### A screen of crystals that contain titanium by density

This part of the data set asks which of 16 crystals that contain titanium has a density of 5.528 g/cm³, within 0.200 g/cm³. The density is calculated for one candidate at a time with SevenNet-l3i5 in SevenNet.

The following table shows the mean atomic mass of all candidates, known in advance.

```
candidate     structure  mean atomic mass (u)
TiAlBi2O6        P4/mmm                  58.9
KLaTi2O6           Pmm2                  37.0
TiSiO4               C2                  23.3
TiPbTeO2         P4/mmm                  82.9
TiV3CoPd3Si4         Pm                  57.6
ZrTiPb2O6         Fm-3m                  64.9
TiZn2GeO6            R3                  34.7
BaMgHfTiO6         Pmmm                  48.4
Ti4CN3             Cmmm                  30.7
Sc3Ti2N3O4         Immm                  28.1
ZrTiC2           P4/nmm                  40.8
YTiO3          P6_3/mmc                  37.0
Ti4PC             I-4m2                  39.1
TiMoN                C2                  52.6
TiO2             P3_221                  26.6
ZrHf2TiS8         P-42m                  62.7
```

Within crystals that contain titanium, previous results show a link between the two properties: a higher mean atomic mass mostly means a higher density. The next candidate is chosen with this in mind. First, TiAlBi2O6 is calculated. Its density is 8.404 g/cm³. Too high, so the next choice is Ti4CN3, whose mean atomic mass is lower (30.7 u). The result is 5.222 g/cm³. A linear estimate from the last two results places the target near a mean atomic mass of 33.4 u. The closest remaining candidate is TiZn2GeO6, at 34.7 u. It gives 5.619 g/cm³. The search stops here, since this crystal is the one that was looked for.